### The pressure at which Ta2O5 (I4/mmm) reaches the wanted lattice parameter a

We looked for the pressure that brings the lattice parameter a of Ta2O5 (I4/mmm) to 5.292 Å, with a tolerance of 0.001 Å, using PBE in SIESTA. Our choice was restricted to the settings we could actually run, which were 0, 2.5, 5 and 10 GPa.

At 10 GPa, the result is 5.263 Å. So far the value is too low. We know that pressure usually shortens the lattice parameters, so the next step was 2.5 GPa, which gave 5.280 Å. Following a straight line through the two latest points, the target should be at roughly −2.8 GPa. At 0 GPa, the closest setting available, we get 5.292 Å. This is close enough to 5.292 Å, and we are done after three runs.